This section locates, by PBEsol calculations in VASP 6.6.1, the biaxial strain in its plane for which the electron affinity of GaTe (single layer) equals 4.04 eV within 0.01 eV. Calculations are available only at 0, +0.75, +1.5 and +3 %.

A first run at 0 % returns 3.82 eV. At the extreme setting the first result was too low, which leaves settings on one side only. The next run, at +0.75 %, gave 3.85 eV.

The direction was correct but the step too small. The run at +3 %, beyond the last one, yields 4.04 eV. The target of 4.04 eV is thus met within the tolerance, and the search stops here.